Find one of 13 crystals that contain zinc whose maximum zone-centre phonon frequency without LO shift is 322.27 cm⁻¹, within 10.00 cm⁻¹. You compute the candidates one after another using PET-OMAD-S in UPET 0.3.1.

The table gives the mean atomic mass, already known, for every candidate.

| candidate | structure | mean atomic mass (u) |
|---|---|---|
| MgZnW2O8 | P2 | 49 |
| LiZnPd2 | Heusler | 71 |
| Zn3Cd3Se5S | P3m1 | 80 |
| Zn7CdTe8 | R3m | 99 |
| Mg2Zn2CdTe5 | I-4m2 | 93 |
| Zn4CdS5 | I-4m2 | 53 |
| ZnCdAsCl | R3m | 72 |
| Zn3Be3Se5S | P3m1 | 54 |
| Zn2Cd2Te3S | Cm | 96 |
| Ca3Zn2CdSe3S3 | P31m | 58 |
| Zn5Te2Se2S | R3m | 77 |
| Mg2ZnCd2Te5 | R3m | 98 |
| Zn3Hg3Se5S | P3m1 | 102 |

Past results for crystals that contain zinc guide the search. In these crystals a higher mean atomic mass mostly means a lower maximum zone-centre phonon frequency without LO shift.

1. The first candidate is ZnCdAsCl, and its maximum zone-centre phonon frequency without LO shift comes out as 262.44 cm⁻¹.
2. The result lies below the target. You move to a lower mean atomic mass and pick Ca3Zn2CdSe3S3 (58 u), which yields 312.98 cm⁻¹.

Ca3Zn2CdSe3S3 yields 312.98 cm⁻¹ and meets the target. This takes two runs in total.